### The electron affinity across films with (001) faces and how to hit a target

Which of 12 films with (001) faces has an electron affinity of 2.71 eV, within 0.10 eV? We calculate the electron affinity for one candidate at a time with PBEsol in ABINIT 10.8.3. The table below summarizes what earlier calculations give for the band gap of each candidate.

\begin{tabular}{lrrr}
\hline
candidate & crystal structure & film & band gap (eV) \\
\hline
Hf2SO3(001) & – & 10 Å, S at the surface & 2.62 \\
LiGaO2(001) & P4\_12\_12 & 9.6 Å & 2.70 \\
BaTiS4(001) & C2/c & 11.1 Å & 1.19 \\
LiF(001) & rock salt & 10.0 Å & 6.97 \\
HfO2(001) & – & 10 Å, O at the surface & 3.52 \\
Ti3S2O4(001) & – & 7 Å, S at the surface & 1.08 \\
BaO(001) & rock salt & 11.2 Å & 2.13 \\
Ca2MgO3(001) & – & 14 Å, Mg at the surface & 2.88 \\
ZrHfO4(001) & P2\_1/c & 5.4 Å & 3.58 \\
CsI(001) & – & 8 Å, Cs at the surface & 4.01 \\
Si(001) & diamond & 6.8 Å, H-capped & 1.55 \\
TlI(001) & – & 8 Å, Tl at the surface & 2.99 \\
\hline
\end{tabular}

For films with (001) faces, a larger band gap has mostly gone along with a smaller electron affinity in earlier results. That trend guides which candidate to try.

The search opens with Si(001), and its electron affinity is 3.69 eV. Since the result is above the target, the next candidate should have a larger band gap. We pick Hf2SO3(001) (2.62 eV), which gives 4.26 eV. The outcome for Hf2SO3(001) runs against the rule of thumb, so the band gap cannot be all that matters. We proceed with the remaining candidates. Since the result is above the target, the next candidate should have a larger band gap. We pick CsI(001) (4.01 eV), which gives 1.48 eV. A straight line through the last two results puts the target at a band gap of about 3.40 eV. Of the remaining candidates, HfO2(001) (3.52 eV) comes closest, and it gives 2.41 eV. That is too low, so we turn to a crystal with a smaller band gap: Ca2MgO3(001), whose band gap is 2.88 eV. It gives 2.69 eV. This is the crystal we were looking for, so the search stops here.